Among 13 films with (100) faces that contain oxygen, I am looking for one with an ionisation energy of 7.6 eV, within 0.1 eV. I calculate the ionisation energy one candidate at a time with PBEsol in GPAW. I start from earlier calculations, which give the mean nearest-neighbour distance for every candidate:

\begin{tabular}{lrrr}
\hline
candidate & crystal structure & film & mean nearest-neighbour distance (Å) \\
\hline
HfSiO4(100) & P-42\_1m & 4.5 Å & 1.70 \\
TiSiO4(100) & Cmmm & 9.4 Å & 1.78 \\
YClO(100) & P4/nmm & 3.9 Å & 2.36 \\
Nb2SeCO2(100) & P2\_1 & 10.9 Å & 2.02 \\
Sr2ZrTiO6(100) & I4/m & 11.2 Å & 2.04 \\
SiGeN2O(100) & P2\_1 & 4.8 Å & 1.67 \\
LaTaSi2O8(100) & I-4m2 & 3.4 Å & 1.74 \\
HfTiO4(100) & P2\_1 & 4.9 Å & 1.91 \\
MgGeO3(100) & C2/m & 12.4 Å & 1.82 \\
ZrO2(100) & P4\_2/nmc & 5.4 Å & 2.06 \\
SrTiO3(100) & I4/mcm & 8.2 Å & 2.00 \\
ZrTiO4(100) & C2 & 7.3 Å & 1.88 \\
SnSiO4(100) & I-4 & 7.9 Å & 1.69 \\
\hline
\end{tabular}

Earlier results for films with (100) faces that contain oxygen indicate that the ionisation energy tends to be lower when the mean nearest-neighbour distance is larger, so I chose candidates with this in mind.

Starting with Nb2SeCO2(100), I get 6.5 eV for the ionisation energy.

Since the result is too low, I moved to TiSiO4(100), whose mean nearest-neighbour distance is smaller at 1.78 Å. The result is 7.5 eV.

This is the crystal I was looking for, so the search ends after two runs.